# Finding the thickness of a film with (110) faces that gives NbN (I4_1md) a chosen mean nearest-neighbour distance

The question is which thickness of a film with (110) faces brings the mean nearest-neighbour distance of NbN (I4_1md) to 2.1831 Å, within 0.0020 Å. Runs with MACE-MPA-0+D3(BJ) in MACE are used to find it. Only the settings 5.1, 9.3, 13.4 and 17.5 Å are accessible in the calculations.

Starting at 5.1 Å, the calculation returns 2.1591 Å. The first run was made at an extreme setting. Its result was too low. This left only the settings on one side as candidates. The next choice was 9.3 Å, which gave 2.1724 Å. A larger step in the same direction is needed. The run at 13.4 Å gives 2.1829 Å. The result meets the target of 2.1831 Å within the tolerance. No further run is needed, and the search ends after three runs.